The aim is an effective electron mass of 1.05 mₑ for La2O3 (P-3m1), within 0.01 mₑ, and the setting to vary is the biaxial strain in the (0001) plane. Each run is an r2SCAN calculation in Quantum ESPRESSO 7.5. The geometries used here come from an earlier relaxation with PBEsol, which is a different method. For this question I work with the settings -3, -1.5, 0, +1.5 and +3 % only, because those are the ones at which a run can be done.

I begin at 0 %, which gives 0.94 mₑ. The result lies below the target, and a second run is needed to find the direction. At -1.5 % it comes out at 0.98 mₑ. A straight line through the last two runs reaches the target at about -4.1 %. The nearest setting available is -3 %, which gives 1.04 mₑ. This is close enough to the target of 1.05 mₑ, and the search ends after three runs.